Finding among point defects in crystals that contain rhenium a crystal with a given substitution energy

The target is a substitution energy of -1.64 eV, within 0.09 eV, and the candidates are 9 point defects in crystals that contain rhenium. Calculations with PET-MAD-S 1.6 in UPET are run for one candidate after another. Earlier calculations provide the distance to the site's neighbours for every candidate, as shown in the following table.

\begin{tabular}{lrrr}
\hline
candidate & crystal structure & defect & mean distance to neighbours (Å) \\
\hline
Be4GaRe & F-43m & Al-doped, cell of 24 atoms & 2.59 \\
ReO3 & ReO3 type & V-doped, cell of 32 atoms & 1.88 \\
CsGaRe2O6 & P4/mmm & Nb-doped, cell of 30 atoms & 2.05 \\
NbReSi & P-62m & Al-doped, cell of 27 atoms & 2.48 \\
ReMoTe2S2 & Imm2 & Cl-doped, cell of 24 atoms & 2.41 \\
Re3MoO12 & Pmmm & V-doped, cell of 32 atoms & 1.87 \\
ReMoO6 & P4mm & V-doped, cell of 32 atoms & 1.90 \\
Al6Re & Cmcm & Sn-doped, cell of 28 atoms & 2.92 \\
ReWO6 & Fm-3m & Nb-doped, cell of 32 atoms & 1.94 \\
\hline
\end{tabular}

Previous results for point defects in crystals that contain rhenium point to a common trend, in which candidates with a larger distance to the site's neighbours mostly have a higher substitution energy. This trend is used to pick the next candidate.

1. The first calculation is for V-doped ReMoO6. Its substitution energy comes out as -0.75 eV.
2. The result is above the target. The search therefore moves to a crystal with a smaller distance to the site's neighbours, V-doped Re3MoO12 (1.87 Å), which gives -1.64 eV.

With this result inside the tolerance, the crystal is identified, and the workflow stops after two runs.